Identification of a crystal with a prescribed mean nearest-neighbour distance among crystals of space group P-3m1

Calculations with PET-OMAD-S in UPET are performed on one candidate at a time to find which of 11 crystals of space group P-3m1 has a mean nearest-neighbour distance of 2.050 Å, within 0.030 Å. The mean atomic mass is already known for each candidate and is listed in the following table.

| candidate | mean atomic mass (u) |
|---|---|
| K2GeF6 | 29 |
| ScAl2Ni3 | 46 |
| CaLa2Hf | 124 |
| W5Mo4 | 145 |
| Zn2PbSe2S | 88 |
| In3Pd2 | 111 |
| Zr4Al2CN | 56 |
| GaAl3As4 | 56 |
| Ag2W3O9 | 65 |
| LaIn2SbO6 | 59 |
| HfV2N3 | 54 |

Earlier results for crystals of space group P-3m1 show that those with a higher mean atomic mass mostly have a larger mean nearest-neighbour distance. This trend was used to guide the choice of candidates. Calculation of Zn2PbSe2S as the first candidate yields 2.677 Å. The result lies above the target. Accordingly, K2GeF6, whose mean atomic mass of 29 u is lower, is calculated next and gives 2.046 Å. At 2.046 Å, K2GeF6 lies within the tolerance, and two runs were required to find it.